Task: find the biaxial strain in the (001) plane at which the mean nearest-neighbour distance of AlGaSbAs (Pmm2) reaches 2.4822 Å, within 0.0010 Å. Calculations use LDA in GPAW. Calculations are restricted to the settings -2.4, -1.6, -0.8 and 0 %.

The initial calculation is made at 0 % and returns 2.5033 Å. The result so far is too high, and stretching a crystal usually moves its atoms apart. On that basis the search continues with -0.8 %, which returns 2.4960 Å. By a linear estimate the target lies at about -2.31 %. The nearest setting, -2.4 %, is run next and gives 2.4815 Å. The search ends here, since the result is close enough to the target. Total: three runs.